Picking out one of the crystals that contain gallium with a given Young's modulus

Which of these 12 crystals that contain gallium has a Young's modulus of 43 GPa, give or take 5 GPa? We go through them one by one, computing the Young's modulus with MACE-MPA-0 in MACE.

To start with, this is the volume per atom of each candidate from earlier calculations:

| candidate | structure | volume per atom (Å³) |
|---|---|---|
| Al3Ga2InP6 | Pm | 21.736 |
| Ga4CoIr3 | Im-3m | 13.820 |
| GaCuO2 | P-6m2 | 11.566 |
| VGaO4 | Cmmm | 10.317 |
| Ga2Pd5Pt | I4/mmm | 15.322 |
| GaBP2 | R3m | 15.841 |
| AlGaIn2As4 | P-42m | 26.578 |
| GaInCu2O4 | P-6m2 | 12.950 |
| Ga2In3AsN4 | R3m | 16.534 |
| MgGaInSnN4 | Pm | 14.106 |
| GaInSb2 | C222 | 26.089 |
| Al2Ga3Bi2As3 | R3m | 27.601 |

So, going by earlier results for crystals that contain gallium, a larger volume per atom mostly means a lower Young's modulus, and that is how the candidate is chosen. Our first pick is Ga4CoIr3. It comes out at 137 GPa. We're above the target, so we pick GaInSb2, whose volume per atom of 26.089 Å³ is larger. That gives 45 GPa. With that result, close to 43 GPa, this crystal is the one the search was looking for.